Among 13 films that contain titanium, the aim was to find one whose electron affinity is 3.540 eV, give or take 0.100 eV. Each candidate was calculated in turn with HSE06, using VASP. Bear in mind that the structures were relaxed with a different method, r2SCAN, before these runs. For each candidate, the band gap is known from earlier work, and I've listed it below.

```
candidate	crystal structure	film	band gap (eV)
HfTiSe4(010)	P2_1/m	7.7 Å	1.6
SrCaTi2O6(100)	I-42m	10.8 Å	4.0
TiGeO4(001)	P2_1/c	7.4 Å	3.5
TiSnS4(110)	Imma	10.0 Å	1.7
Sr2ZrTiO6(100)	I4/m	11.2 Å	4.5
TiO2(100)	rutile	6.9 Å	3.7
HfTiS4(010)	Cmmm	12.6 Å	0.6
TiRhAs(110)	half-Heusler	6.2 Å	0.3
TiSiC2(11-20)	P3m1	4.9 Å	1.2
ZrTiO4(001)	C2/m	7.2 Å	4.5
TiRuTe(110)	half-Heusler	10.7 Å	0.9
ThTi2O6(010)	C2/m	7.6 Å	4.8
Li2TiF6(001)	P4_2/mnm	18.1 Å	6.7
```

For films that contain titanium, previous results suggest that where the band gap is larger, the electron affinity is mostly smaller. I let that guide the search.

The search began with TiRhAs(110), giving 3.851 eV.

Too high, so I moved to a crystal with a larger band gap, namely TiRuTe(110) (0.9 eV), which gave 3.504 eV.

So the answer is TiRuTe(110), at 3.504 eV, found in two runs.